This section describes a search for the pressure that brings the lattice parameter b of SiPbN2F2 (Cmmm) to 7.42 Å, within a tolerance of 0.01 Å. All runs used PBEsol in VASP 6.6.1. The setting can take only the values 0, 2.5, 5 and 7.5 GPa, and no other values were available for the calculations.

The first run, at 0 GPa, gives 7.53 Å. At this point the value is too high. It is known that pressure usually shortens the lattice parameters. Following this, we chose 2.5 GPa, which gives 7.47 Å. The linear estimate based on the last two runs is about 4.6 GPa. At 5 GPa, the nearest setting available, the result is 7.42 Å. This meets the target of 7.42 Å: the run at 5 GPa gives 7.42 Å. The search needed three runs.

Each run mentioned in the text appears in the table below, arranged in the order of calculation.

| pressure (GPa) | b (Å) |
|---|---|
| 0 | 7.53 |
| 2.5 | 7.47 |
| 5 | 7.42 |